A target effective electron mass among crystals that contain zinc

To find an effective electron mass of 0.29 mₑ within 0.01 mₑ among 11 crystals that contain zinc, the candidates are calculated one by one with PBEsol in VASP. The table below lists the band gap of every candidate, taken from earlier calculations.

```
candidate       structure  band gap (eV)
Zn2SiSnAs4            I-4          0.484
Zn6TeSeS4              R3          1.388
Cs6ZnSnSe6             Cm          1.493
MgZn3S4             I-42m          2.347
LiZnSb       half-Heusler          0.758
ZnAl3GaCdO8           R3m          2.816
NaLiZn3Te4          P-43m          1.264
ZnInCdCuS4            I-4          0.520
ZnIn2TeSe3             Cm          0.592
Mg7ZnO8              P2/m          3.749
SrCaZnN2             Cmcm          0.842
```

The choice of candidates is guided by earlier results for crystals that contain zinc, in which a larger band gap mostly coincides with a larger effective electron mass.

The first candidate is NaLiZn3Te4, with an effective electron mass of 0.11 mₑ. The result lies below the target. The search therefore moves to ZnAl3GaCdO8, whose band gap is larger at 2.816 eV, and obtains 0.29 mₑ. This is the crystal that was looked for, and the search ends.